Calculations with PBEsol (GPAW 26.7.0) are used to find the strain along [0001] under uniaxial stress that brings the density of TaNbN2 (P-6) to 11.11 g/cm³, within 0.01 g/cm³. Calculations are available only at the following settings: 0, +1, +2 and +3 %.

At 0 %, the initial calculation yields 11.17 g/cm³. It is known that stretching a crystal usually lowers its density. As the value so far is too high, the search moves to +2 %, which gives 11.06 g/cm³. Taking the last two results as linear gives about +1.1 % for the target. The nearest available setting is +1 %, with 11.11 g/cm³. With this result inside the tolerance, the search concludes after three runs.